### Biaxial strain in the (0001) plane as a route to a target minimum direct gap in AlBiO3 (R3m)

For AlBiO3 (R3m), we seek the biaxial strain in the (0001) plane at which the minimum direct gap comes to 3.51 eV within 0.01 eV, using r2SCAN calculations in GPAW 26.7.0. Calculations are available only at -2.4, -1.2, 0, +1.2 and +2.4 %, so the answer must be chosen from these settings.

The first run, at 0 %, gives 3.56 eV. The value is above the target. As a single point gives no direction, the next run is at +1.2 %, which yields 3.60 eV.

A linear estimate places the target at about -1.5 %. At -1.2 %, the nearest available setting, the result is 3.51 eV. With this result inside the tolerance, the search stops.